At which pressure does the lattice parameter a of Ni4GeSn (P-6m2) reach 4.0932 Å, within 0.0020 Å? Calculations with r2SCAN in VASP 6.6.1 answer this. The available settings are limited to 0, 2.5, 5 and 7.5 GPa.

At 0 GPa, the first calculation gives 4.1266 Å. So far the value is too high. It is known that pressure usually shortens the lattice parameters. This points to 5 GPa as the next setting. The result is 4.0940 Å. This is within the tolerance of the target. The search ends with two runs in total.